# A search over crystals with the wurtzite structure for a given lattice parameter c

Among 12 crystals with the wurtzite structure, one is sought with a lattice parameter c of 6.623 Å, within 0.070 Å. Since each lattice parameter c must be calculated with PBEsol in VASP, the candidates are taken one by one. The mean atomic mass is already known for each candidate and is listed below.

| candidate | mean atomic mass (u) |
|---|---|
| CrSe | 65 |
| PdO | 61 |
| NiSe | 69 |
| GaSi | 49 |
| CuBr | 72 |
| CuCl | 49 |
| BP | 21 |
| WN | 99 |
| BN | 12 |
| BAs | 43 |
| GaGe | 71 |
| BSb | 66 |

Since earlier results for crystals with the wurtzite structure show that a higher mean atomic mass mostly comes with a larger lattice parameter c, the candidates are chosen with this in mind.

1. Starting with BP, the lattice parameter c is found to be 5.275 Å.
2. The result falls short of the target. The next candidate therefore has a higher mean atomic mass: PdO (61 u), which gives 6.586 Å.

This crystal is therefore the one that was sought, and the search ends here.